Picking a candidate from crystals that contain platinum by transverse speed of sound

The question is which of 8 crystals that contain platinum has a transverse speed of sound of 1.8 km/s, within 0.1 km/s. We calculate the transverse speed of sound one candidate at a time with MACE-MPA-0 in MACE 0.3.16. From earlier calculations, the candidates have the following values of volume per atom:

<table>
<tr><th>candidate</th><th>structure</th><th>volume per atom (Å³)</th></tr>
<tr><td>PdPtSi2</td><td>Pmn2_1</td><td>15.0</td></tr>
<tr><td>Mn5Co3NiPt</td><td>P4mm</td><td>12.7</td></tr>
<tr><td>InAgPt2</td><td>P4/mmm</td><td>17.1</td></tr>
<tr><td>CoNi6Pt</td><td>Pmm2</td><td>11.6</td></tr>
<tr><td>Co3Ni3PtW</td><td>P-4m2</td><td>12.0</td></tr>
<tr><td>CoPt3Si4</td><td>I4mm</td><td>13.7</td></tr>
<tr><td>FeCoPt6</td><td>I4/mmm</td><td>14.8</td></tr>
<tr><td>Zn5Pt3</td><td>Pmm2</td><td>14.7</td></tr>
</table>

Earlier results for crystals that contain platinum show that a larger volume per atom mostly goes with a lower transverse speed of sound. We use that to guide the choice.

1. We start with CoNi6Pt. Its transverse speed of sound is 2.8 km/s.
2. Since the value is too high, we try PdPtSi2, which has a larger volume per atom of 15.0 Å³. Result: 2.6 km/s.
3. The result is above target, so a larger volume per atom is called for. InAgPt2 has 17.1 Å³ and comes out at 1.8 km/s.

That matches the target of 1.8 km/s, and the search ends with this crystal.